We want the minimum direct gap of MgGeN2 (R-3m) to come to 2.65 eV, within 0.04 eV, by changing the biaxial strain in the (0001) plane. Calculations with PBEsol in Quantum ESPRESSO show when it does. Keep in mind that runs can be done at -1.5, 0, +1.5 and +3 % and nowhere in between.

A first run at 0 % gives 2.81 eV. We are too high, and a single run says nothing about the direction. So we also run at +1.5 %, which gives 2.65 eV. The result is within the tolerance, so no more runs are needed. The search took two runs.